Tuning the volume per atom of In5Sb4As (R3m) by biaxial strain in the (0001) plane

For In5Sb4As (R3m), the question is which biaxial strain in the (0001) plane gives a volume per atom of 36.035 Å³ within 0.100 Å³. Each run is an r2SCAN calculation in VASP. Calculations are available only at 0, +1.5, +3 and +4.5 %.

At 0 %, the starting point, the result is 33.882 Å³. The value so far is too low. Since stretching a crystal usually gives it more volume, the next run uses +3 %, which gives 35.342 Å³.

By linear estimate from the last two runs, the target lies near +4.4 %. The run at +4.5 %, the closest setting available, gives 36.091 Å³. The setting +4.5 % meets the target, giving 36.091 Å³.